## Screening gallium vacancies in crystals that contain phosphorus by defect formation energy

The search covers 12 gallium vacancies in crystals that contain phosphorus and seeks a defect formation energy of 3.85 eV, within 0.20 eV, using PET-MAD-S 1.6 in UPET for one candidate after another.

The table below lists the outward shift of the neighbours for each candidate, taken from earlier calculations.

```json
[
  {"candidate": "Ga5PN4", "crystal structure": "R3m", "defect": "Ga vacancy (site 2 of 5), cell of 29 atoms", "mean outward shift of neighbours (Å)": 0.26},
  {"candidate": "Ga3InAsP3", "crystal structure": "Cm", "defect": "Ga vacancy (site 3 of 3), cell of 31 atoms", "mean outward shift of neighbours (Å)": -0.14},
  {"candidate": "Al2GaAs2P", "crystal structure": "P3m1", "defect": "Ga vacancy, cell of 23 atoms", "mean outward shift of neighbours (Å)": -0.06},
  {"candidate": "GaP", "crystal structure": "R-3m", "defect": "Ga vacancy, cell of 27 atoms", "mean outward shift of neighbours (Å)": -0.01},
  {"candidate": "AlGaPN", "crystal structure": "Pmm2", "defect": "Ga vacancy, cell of 31 atoms", "mean outward shift of neighbours (Å)": -0.07},
  {"candidate": "Ga4AsPN2", "crystal structure": "P3m1", "defect": "Ga vacancy (next to 3 As and 1 P), cell of 31 atoms", "mean outward shift of neighbours (Å)": -0.28},
  {"candidate": "AlGaSbP", "crystal structure": "R3m", "defect": "Ga vacancy, −2.25% biaxial strain in the (0001) plane, cell of 27 atoms", "mean outward shift of neighbours (Å)": -0.14},
  {"candidate": "Al2Ga2PN3", "crystal structure": "P3m1", "defect": "Ga vacancy (4-fold site), cell of 31 atoms", "mean outward shift of neighbours (Å)": 0.14},
  {"candidate": "Ga3SbAsP", "crystal structure": "P3m1", "defect": "Ga vacancy (next to 1 As and 3 Sb), cell of 23 atoms", "mean outward shift of neighbours (Å)": -0.28},
  {"candidate": "Ga2PN", "crystal structure": "R3m", "defect": "Ga vacancy (next to 3 N and 1 P), cell of 27 atoms", "mean outward shift of neighbours (Å)": 0.25},
  {"candidate": "BaGaCuP2", "crystal structure": "I-4m2", "defect": "Ga vacancy, cell of 24 atoms", "mean outward shift of neighbours (Å)": 0.01},
  {"candidate": "Al2Ga4Sb3P3", "crystal structure": "P-4m2", "defect": "Ga vacancy (site 1 of 2), cell of 23 atoms", "mean outward shift of neighbours (Å)": -0.33}
]
```

In earlier results for gallium vacancies in crystals that contain phosphorus, the defect formation energy is mostly higher when the outward shift of the neighbours is larger. The candidates are chosen with this in mind.

The Ga vacancy in AlGaSbP comes first and gives 2.73 eV. The result falls short of the target. The search moves to a larger outward shift of the neighbours and takes the Ga vacancy in BaGaCuP2 (0.01 Å), which gives 1.77 eV. Against the rule of thumb, the Ga vacancy in BaGaCuP2 lands further from the target. The outward shift of the neighbours is not all that counts. Since the value lies below the target, the search picks the Ga vacancy in Ga2PN, whose outward shift of the neighbours of 0.25 Å is larger. It gives 3.89 eV. With this match, the search concludes after three runs.